We have 12 crystals that contain tantalum. We look for one with a formation energy of -0.42 eV/atom, within 0.08 eV/atom. Each candidate is calculated separately with PBE, using VASP.

Earlier calculations give the mean nearest-neighbour distance of each candidate. They are listed below.

<table>
<tr><th>candidate</th><th>structure</th><th>mean nearest-neighbour distance (Å)</th></tr>
<tr><td>TaNbTl6O8</td><td>Amm2</td><td>2.21</td></tr>
<tr><td>Ta3P2C</td><td>R32</td><td>2.43</td></tr>
<tr><td>Ta2Ag3W3</td><td>R-3m</td><td>2.80</td></tr>
<tr><td>TiTa4WC6</td><td>P3m1</td><td>2.21</td></tr>
<tr><td>Na2TaZnO4</td><td>P-6m2</td><td>2.04</td></tr>
<tr><td>TaNbN</td><td>P3m1</td><td>2.17</td></tr>
<tr><td>Ta2Nb4CN2</td><td>C2</td><td>2.17</td></tr>
<tr><td>HfTaNb2N4</td><td>P4mm</td><td>2.21</td></tr>
<tr><td>TiTa2Nb2N5</td><td>R3m</td><td>2.18</td></tr>
<tr><td>TaVWC3</td><td>Imm2</td><td>2.15</td></tr>
<tr><td>TaCdSb2</td><td>P3m1</td><td>2.80</td></tr>
<tr><td>TaRuW</td><td>P3m1</td><td>2.74</td></tr>
</table>

What do earlier results tell us? For crystals that contain tantalum, the formation energy is mostly higher when the mean nearest-neighbour distance is larger. We pick candidates with this in mind.

The search begins with HfTaNb2N4, which gives -1.17 eV/atom. The value is below the target. The next candidate should have a larger mean nearest-neighbour distance. We take Ta3P2C, whose mean nearest-neighbour distance is 2.43 Å. The result is -0.53 eV/atom. The result lies below the target. So we turn to TaRuW, which has a larger mean nearest-neighbour distance of 2.74 Å. Its value is 0.15 eV/atom. Summary of the search. Lower bound on the mean nearest-neighbour distance: 2.43 Å. Upper bound: 2.74 Å. Both bounds follow from the results so far and the search rule. Untried candidates in this range: none. Closest result: Ta3P2C, with -0.53 eV/atom.